The question was which of 16 sheets that contain indium had an electron affinity of 4.36 eV, within 0.05 eV. The electron affinity was calculated with HSE06@PBE in GPAW 26.7.0, one candidate at a time. The calculations started from structures that had already been relaxed with PBE+D3(BJ). Earlier calculations had already given the band gap for every candidate. These values are collected below.

\begin{tabular}{lrr}
\hline
candidate & form & band gap (eV) \\
\hline
In2Sb2Te3Se3 & 2 layers & 0.73 \\
GaIn3Se3S & 2 layers & 1.74 \\
InTe & turned 180°, Te over In & 1.47 \\
InAgI4 & 2 layers & 1.44 \\
In2S3 & 2 layers & 1.59 \\
InS & turned 180°, S over a hollow & 2.05 \\
NbInP2Br2 & single layer & 0.84 \\
AlGaIn2Se6 & single layer & 1.92 \\
Ga3In3Te2Se4 & single layer & 2.18 \\
Ga2In2TeS3 & 2 layers & 1.74 \\
GaIn2Se3 & single layer & 2.28 \\
GaIn2Se2S & 2 layers & 1.74 \\
In6TeSe4S & single layer & 1.78 \\
InBr3 & single layer & 4.03 \\
In2NCl & 2 layers & 1.81 \\
InBi2SbTe3Se3 & 2 layers & 0.74 \\
\hline
\end{tabular}

Among sheets that contain indium, a larger band gap had mostly gone with a smaller electron affinity in earlier results. The choice of candidates followed this trend.

Starting with In2S3, the calculation gave 5.77 eV. Too high a value led to InBr3, whose band gap of 4.03 eV was larger. The calculation gave 4.06 eV. The result fell short of the target, and a candidate with a smaller band gap was chosen, GaIn2Se3 at 2.28 eV. This gave 3.97 eV. Contrary to the rule of thumb, GaIn2Se3 gave a value further from the target. The band gap was thus not the only factor, and the search continued. Since the result was too low, the search moved to GaIn3Se3S, a crystal with a smaller band gap of 1.74 eV. Its value was 4.34 eV. This result met the target of 4.36 eV within the tolerance, so the crystal sought had been identified after four runs.